# Among crystals of space group R3m that contain antimony, a crystal with a given density

To find which of 9 crystals of space group R3m that contain antimony reaches a density of 7.3 g/cm³ within 0.1 g/cm³, calculations with r2SCAN in GPAW are made candidate by candidate. Already known for each candidate is the mean atomic mass, given in the following table.

| candidate | mean atomic mass (u) |
|---|---|
| TaGe2Sb | 112.0 |
| VGe2Sb | 79.5 |
| AlInSbP | 73.6 |
| InBSbAs | 80.6 |
| TlCdSbS | 117.7 |
| Al2SbAs | 62.7 |
| Al2SbP | 51.7 |
| NbGe2Sb | 90.0 |
| AlGaSbAs | 73.3 |

Earlier results for crystals of space group R3m that contain antimony show that those with a higher mean atomic mass mostly have a higher density, which guides the choice among these candidates. The first candidate is VGe2Sb, and its density comes out as 6.6 g/cm³. The value falls short, so the choice falls on a higher mean atomic mass: NbGe2Sb (90.0 u) yields 7.2 g/cm³. Since this is within the tolerance of the target value, this crystal is the one that was looked for, found after two runs.